### Target mean nearest-neighbour distance of GaIn4Sb5 (Imm2) and the corresponding strain along [001] under uniaxial stress

At what strain along [001] under uniaxial stress does GaIn4Sb5 (Imm2) have a mean nearest-neighbour distance of 2.798 Å, within 0.001 Å? This is determined by calculation, using PBE in VASP. Only the settings -2.4, -1.2, 0, +1.2 and +2.4 % are available for calculation.

We began at +2.4 %, which gives 2.810 Å.

Because stretching a crystal usually moves its atoms apart, a value that is too high points towards +1.2 %. That setting is run next and yields 2.806 Å.

Drawing a straight line through the two most recent results puts the target near -1.2 %. At -1.2 %, the closest available setting, the result is 2.798 Å.

The value falls within tolerance, which concludes the search after three runs.